Effective hole mass among crystals that contain tellurium

The question considered here is which of 9 crystals that contain tellurium has an effective hole mass of 0.24 mₑ, within 0.01 mₑ. The effective hole mass is calculated for one candidate at a time with WC in GPAW 26.7.0. Earlier calculations provide the minimum direct gap for every candidate. These values are given in the following table.

| candidate | structure | minimum direct gap (eV) |
|---|---|---|
| RuTeSe | Pmn2_1 | 1.128 |
| AlInHgTe2S2 | C2 | 0.748 |
| HgPbTe2 | P6_3mc | 0.544 |
| CaAlInTe2S2 | C2 | 2.247 |
| TeO2 | P4_12_12 | 2.994 |
| MgPbTeSe | P3m1 | 1.342 |
| ZnGaInTe4 | I-4 | 0.939 |
| Mg2HgTe2Se | I-4m2 | 0.783 |
| ZnAlInTe2S2 | C2 | 0.938 |

Among crystals that contain tellurium, a larger minimum direct gap has generally gone together with a larger effective hole mass in earlier results, and the search makes use of this. MgPbTeSe is calculated first and gives 0.44 mₑ. A smaller minimum direct gap is called for, as the last value was too high. For RuTeSe, with a minimum direct gap of 1.128 eV, the calculation gives 0.50 mₑ. This runs counter to the guiding tendency: RuTeSe is further from the target than before. The minimum direct gap accounts for the result only in part, and the search continues. As the result exceeds the target, the next candidate should have a smaller minimum direct gap. Mg2HgTe2Se, with 0.783 eV, gives 0.23 mₑ. The search thus ends with this crystal, whose value matches the target of 0.24 mₑ within the tolerance.